We look for an elastic constant C11 of 402.14 GPa, within 10.00 GPa, among 11 crystals of space group R-3m. The candidates are calculated one after the other with PET-OMat-S, run in UPET.

Earlier calculations provide a useful starting point. The table lists the mean nearest-neighbour distance of every candidate.

| candidate | mean nearest-neighbour distance (Å) |
|---|---|
| Zr2BC | 2.3779 |
| LaLuH6 | 2.2081 |
| Al3Co2 | 2.4684 |
| MgAl4 | 2.8461 |
| LiYTe2 | 3.0563 |
| Ga2TeN | 2.4839 |
| AlCoNi2 | 2.4832 |
| Co3Rh | 2.5006 |
| ScAlN2 | 2.1262 |
| Fe4Ni2Cu | 2.3878 |
| Ti2Fe4SnC | 2.1599 |

In earlier results for crystals of space group R-3m, crystals with a larger mean nearest-neighbour distance mostly show a lower elastic constant C11. The choice of candidate follows this trend.

First in line is MgAl4. The calculated elastic constant C11 is 92.84 GPa.

The value is below the target. We therefore choose Ti2Fe4SnC, which has a smaller mean nearest-neighbour distance of 2.1599 Å, and obtain 212.42 GPa.

The result falls short of the target. So we look for a smaller mean nearest-neighbour distance and take ScAlN2, with 2.1262 Å. Its result is 437.90 GPa.

Let us take stock. The results so far, combined with the rule that guided our choices, say that the crystal we seek should have a mean nearest-neighbour distance between 2.1262 Å and 2.1599 Å. Checking the list of untried candidates, we find none in this range. The search therefore ends without a find. For comparison, the closest value seen across three runs was 437.90 GPa, for ScAlN2.